Search for the thickness of a film with (001) faces that gives TiSi2 (Cmcm) a target density of states near the Fermi level

At which thickness of a film with (001) faces does TiSi2 (Cmcm) have a density of states near the Fermi level of 0.70 states/eV per atom? A deviation of up to 0.02 states/eV per atom is accepted. The search uses PBEsol calculations run in GPAW 26.7.0. Calculations can be performed at 3.6, 5.3, 7.1 and 8.9 Å and at no other setting.

The first setting is 5.3 Å. It yields 0.51 states/eV per atom. The result lies below the target. The direction of change is not yet known. A second run follows at 3.6 Å. It gives 0.70 states/eV per atom. This value is within the tolerance around the target of 0.70 states/eV per atom. The search is complete after two runs.